The task is to identify, among 16 crystals of two elements, one with a density of 4.93 g/cm³ within 0.60 g/cm³. Calculations with PBE in VASP are carried out for one candidate at a time.

The known values of mean atomic mass for the candidates are collected in the table below.

```
candidate    structure  mean atomic mass (u)
K3W         Cu3Au type                  75.3
GaSb3            Fm-3m                 108.8
ZrF3            P4/mmm                  37.1
LiH3             Fm-3m                   2.5
W6Cl               R-3                 162.6
MgO              I-4m2                  20.2
WGe        zinc blende                 128.2
NbAs              R-3m                  83.9
Ta5F2           P4/mmm                 134.7
Bi4F             P-43m                 171.0
Sn4Se            Im-3m                 110.8
ZrC4              I4/m                  27.9
AgW          rock salt                 145.9
Ir3Bi           I4/mmm                 196.4
Zr3P2           P4/mbm                  67.1
Ca3B          P6_3/mmc                  32.8
```

Within crystals of two elements, earlier results suggest that the density is mostly higher where the mean atomic mass is higher. The candidates are chosen with this in mind.

1. The search started from GaSb3, for which the calculated density is 7.05 g/cm³.
2. The result lies above the target. Accordingly, NbAs was selected, whose mean atomic mass of 83.9 u is lower. Its calculation yielded 7.59 g/cm³.
3. Against expectation, the value for NbAs lies further from the target, so the mean atomic mass cannot account for everything. The search is continued nonetheless. As the value is too high, the search moved to a lower mean atomic mass, taking Zr3P2 (67.1 u). The outcome was 6.22 g/cm³.
4. From a linear estimate through the last two points, a mean atomic mass of about 51.3 u is expected to meet the target. ZrF3, with 37.1 u, lies closest, and it gave 5.81 g/cm³.
5. As the value is too high, the search moved to a lower mean atomic mass, taking ZrC4 (27.9 u). The outcome was 4.72 g/cm³.

This crystal meets the requirement, and the search is accordingly closed.